At which biaxial strain in the plane normal to [001] does the band gap of GaCuSe2 (chalcopyrite) reach 0.56 eV, to within 0.01 eV? Calculations with r2SCAN in the unnamed code answer this. No setting other than -2.35, -0.62, 0, +0.67, +1.06 and +2.13 % can be run.

The first run, at -2.35 %, gives 0.65 eV.

Since the first run sat at the edge of the available settings and its value was too high, the remaining settings all lie on one side. Of these, 0 % is tried next and gives 0.57 eV. That is within the tolerance, so the search ends here.